We seek the share of Mo replaced by Re at which Mo2SbS2 (P2_1/m) has a formation energy of -0.55 eV/atom, to within 0.02 eV/atom, and determine it with PBE calculations in GPAW. Calculations are available only at the following settings: 0, 25, 50, 75 and 100 %.

Starting at 75 %, we find -0.25 eV/atom. The value is too high. Since one run alone does not show which way to go, we make a second at 25 %, which gives -0.46 eV/atom. The last two runs, joined by a straight line, point to roughly 4 %. At 0 %, the nearest available setting, the result is -0.55 eV/atom. The run at 0 %, giving -0.55 eV/atom, meets the target of -0.55 eV/atom. In all, three runs were needed.

All runs discussed so far are collected in the following table, in the order in which they were carried out.

```
share replaced (%)  formation energy (eV/atom)
75                                       -0.25
25                                       -0.46
0                                        -0.55
```